Which biaxial strain in the (10-10) plane yields the wanted mean nearest-neighbour distance for Ni5Pt3Si4 (P3m1)

At what biaxial strain in the (10-10) plane does Ni5Pt3Si4 (P3m1) have a mean nearest-neighbour distance of 2.349 Å, within 0.001 Å? PET-OMat-S runs in UPET 0.3.1 are used to find out. Runs are possible only at 0, +0.75, +1.5 and +2.25 %.

The first run, at +2.25 %, gives 2.331 Å. Already at an end of the range, the first run gave a value that is too low. That leaves settings on one side only. Next is +0.75 %, which gives 2.348 Å. Here the search ends, since the result is within the tolerance.